Search over the pressure for Si (R-3), target lattice parameter a 9.419 Å, tolerance 0.009 Å. Method SCC-DFTB, program DFTB+. Available settings for the runs: 0, 2.5, 5 and 7.5 GPa. No other values can be run.

At 0 GPa the first run gives 9.544 Å. Current value: too high. Since pressure usually shortens the lattice parameters, the next setting is 2.5 GPa. Result: 9.477 Å. From a linear estimate through the last two points, the target lies at about 4.7 GPa. The nearest setting available is 5 GPa, which gives 9.415 Å. That meets the target 9.419 Å within tolerance. Search stopped after three runs.